I wanted to find the biaxial strain in the (0001) plane at which CoNiSi4 (R-3m) has a volume per atom of 12.97 Å³ (tolerance 0.03 Å³), so I ran Quantum ESPRESSO 7.5 with PBEsol at several settings. Of all the settings, only 0, +1, +2 and +3 % are open to me for runs.

I started at 0 % and got 12.64 Å³. The last result was too low, and since stretching a crystal usually gives it more volume, +2 % was the sensible next setting. That run gave 12.99 Å³. This is close enough to 12.97 Å³, and the search ended with that run. Exactly 12.97 Å³ should be reached near +1.89 %, interpolating between the results.